Goal of this workflow: an electron affinity of 0.77 eV (within 0.01 eV) for CaF2 (fluorite), reached by adjusting the thickness of a film with (111) faces. Each run is a PBEsol calculation in SIESTA 5.4.2. Only the following settings are available for runs: 6.3, 9.4, 12.5 and 15.7 Å.

Our first setting is 12.5 Å, which gives 0.75 eV. Since the result falls short and a single run shows no direction, we check 15.7 Å as well. There the value is 0.77 eV. This is within the tolerance of the target, so the search stops here.